The question addressed is at which pressure the mean nearest-neighbour distance of Ga2BiAs (P-4m2) comes to 2.741 Å, within 0.001 Å. It is answered with optB86b-vdW calculations in VASP. Runs are restricted to 0, 0.5, 1, 1.5 and 2 GPa.

The search is started at 0 GPa, where 2.755 Å is obtained. Because pressure usually brings the atoms closer together, and the value so far is too high, the search was moved to 1 GPa. A value of 2.742 Å was found. This lies within the tolerance of the target, and the search is stopped here.